The task is to find the thickness of a film with (11-20) faces at which ThAl2 (P6/mmm) has a density of states near the Fermi level of 0.907 states/eV per atom, to within 0.030 states/eV per atom. The density of states near the Fermi level is calculated with r2SCAN+rVV10 in the unnamed code. We are restricted to runs at 4.4, 6.6, 8.8 and 11 Å.

At 4.4 Å, the first calculation gives 1.183 states/eV per atom. Next comes 8.8 Å, which gives 0.744 states/eV per atom. It is chosen because the first run, made at the extreme setting, gave a value that was too high, so only settings on the opposite side are left to try. Since the target falls between the values found at 4.4 Å and 8.8 Å, we try 6.6 Å, which lies between them, and obtain 0.924 states/eV per atom. This is within the tolerance of the target, so the search ends here.